Calculations with GLLB-SC, run in GPAW, were set up to find the biaxial strain in the (0001) plane at which the band gap of WSeS (P-3m1) reached 1.135 eV, give or take 0.005 eV. Before these calculations, the crystal structures had been relaxed with PBE+D3(BJ). Only a fixed set of settings was available for the simulations: -1.5, 0, +1.5 and +3 %.

At +3 %, the starting point, the result was 0.928 eV. An extreme setting opened the search and produced a value below the target. The next step therefore went the only way left, to 0 %, where the result was 1.144 eV.

Since 0 % and +3 % bracketed the target, +1.5 % was tried next and gave 1.132 eV. The value was within the tolerance of the target, which ended the search after three runs.

All of these runs are collected in the following table, in the order they were carried out.

```
strain (%)  band gap (eV)
3                   0.928
0                   1.144
1.5                 1.132
```